Which of these 10 crystals of three elements has a band gap of 2.0 eV, within 0.1 eV? To answer that, the candidates were calculated one at a time with PBE+D3(BJ) in CP2K. Before these calculations, the structures were relaxed with PBEsol, which is a different method from the one used for the values here. What we did know from the start is the mean atomic mass of each crystal:

| candidate | structure | mean atomic mass (u) |
|---|---|---|
| CaCO3 | R-3c | 20.0 |
| ZnGeN2 | Pna2_1 | 41.5 |
| In2Ge2O7 | C2/m | 44.3 |
| BaSnO3 | R-3 | 60.8 |
| GeSn3O8 | Pmmm | 46.4 |
| GaIn2As3 | I-4m2 | 87.4 |
| NaLaS2 | I4_1/amd | 56.5 |
| Al4Sb3As | P-43m | 68.5 |
| Cu2SnS3 | Cc | 57.0 |
| Ca2SnO4 | Pbam | 37.6 |

The choice is guided by earlier results for crystals of three elements: in those, a higher mean atomic mass mostly came with a smaller band gap.

1. I started with GeSn3O8, which gives 0.6 eV.
2. The result is below the target. I therefore moved to a crystal with a lower mean atomic mass, namely Ca2SnO4 (37.6 u), which gives 2.9 eV.
3. Drawing a straight line through the last two points, the target should lie near a mean atomic mass of 41.0 u. The closest remaining candidate is ZnGeN2 at 41.5 u, which gives 2.0 eV.

This is close enough to the target of 2.0 eV, so the search ends here, after three runs.